## Tuning the density of AlB2N3 (Fmm2) by pressure

Target: a density of 2.643 g/cm³ for AlB2N3 (Fmm2), within 0.009 g/cm³. Setting varied: pressure. Method: r2SCAN+rVV10 in the unnamed code. Values are available at 0, 1, 2 and 3 GPa. Other settings have no entries.

First run: at 0 GPa, 2.499 g/cm³. Because pressure raises the density, a value that is too low calls for a move to 2 GPa. The run with 2 GPa gives 2.614 g/cm³. The last step helped, but not enough. Next is 3 GPa. It gives 2.660 g/cm³. The results for 2 GPa and 3 GPa lie on either side of 2.643 g/cm³. No setting lies between them. Neither result is within the tolerance. The best one is 3 GPa, which gives 2.660 g/cm³. A straight line gives about 2.6 GPa for the target.

All runs from this search are listed below in the order they were made.

| pressure (GPa) | density (g/cm³) |
|---|---|
| 0 | 2.499 |
| 2 | 2.614 |
| 3 | 2.660 |